The surface energy of CaO (rock salt) was to be brought to 1.460 J/m², within 0.005 J/m², by choosing the thickness of a film with (110) faces. Each run used PBE in GPAW. Runs were possible only at 3.4, 6.8, 10.2 and 13.7 Å.

The search started at 3.4 Å, which gave 1.166 J/m². The search opened at an extreme setting. The value there was under the target, so the next run moved inward to 6.8 Å, which yielded 1.409 J/m². The result moved toward the target but fell short. A run further on, at 13.7 Å, gave 1.472 J/m². With the target between the values at 6.8 Å and 13.7 Å, the next setting was 10.2 Å. It returned 1.460 J/m². As this lay within the tolerance, the search stopped here, having used four runs.